The task is to find the biaxial strain in the (100) plane that brings the in-plane stress of ScAlN2 (P4/mmm) to 5.271 GPa, within 1.000 GPa, using revPBE in ABINIT 10.8.3. The runs available to us cover -2.4, -1.2, +1.2 and +2.4 %, and nothing in between.

Our first run is at -1.2 %, and it returns -6.278 GPa. So far the result is too low. We know that more stretching needs more tensile stress. That points us to +1.2 %, which comes out at 5.762 GPa. Here the result is inside the tolerance, and the search is done after two runs.